This memo describes a search among 14 crystals that contain phosphorus for a crystal whose Young's modulus is 60.27 GPa, within 9.00 GPa. Each candidate is calculated in turn with PBEsol in VASP. For each candidate, the formation energy has been calculated before. These values are collected in the table below.

```
candidate,formation energy (eV/atom)
Al2In2SbP3 (Pm),-0.22
Ta4As3P (C2),-0.69
Li2CuP (P6_3/mmc),-0.58
Al4Sb3P (Pmm2),-0.19
Al5SbAs2P2 (Imm2),-0.39
TaP (WC type),-1.01
Al2GaP2N (Imm2),-0.50
In3SbAsP (Imm2),-0.12
Al3AsP2 (P3m1),-0.52
In3SbP2 (Imm2),-0.13
In4SbAsP2 (P-4m2),-0.14
K4Na4AsPCl2 (Pm),-0.80
SrRh2P2 (I4/mmm),-0.99
Al4As2PN (Cm),-0.50
```

Since earlier results for crystals that contain phosphorus mostly pair a higher formation energy with a lower Young's modulus, the formation energy of each candidate serves as a guide to its Young's modulus. The search begins with Al5SbAs2P2. Its Young's modulus is 98.35 GPa. This is too high, so the next candidate has a higher formation energy: Al2In2SbP3, whose formation energy is -0.22 eV/atom. It gives 80.83 GPa. Since the value is too high, the next choice is In4SbAsP2, with a higher formation energy of -0.14 eV/atom. The result is 67.58 GPa. This crystal meets the requirement, and the search ends here.